Target: a mean nearest-neighbour distance of 2.248 Å for Hf3N2 (R-3m), within 0.002 Å. The setting varied is biaxial strain in the (0001) plane, and each run uses r2SCAN in the unnamed plane-wave code. No settings other than -2, -1, 0, +1 and +2 % are available for calculation.

The first run, at 0 %, gives 2.268 Å. So far the value is too high. It is known that stretching a crystal usually moves its atoms apart. Accordingly, -1 % is tried next and gives 2.258 Å. The straight line through the two most recent runs meets the target at about -2.0 %. At -2 %, the nearest setting, the result is 2.249 Å. The result is close enough to the target, and no further runs are needed.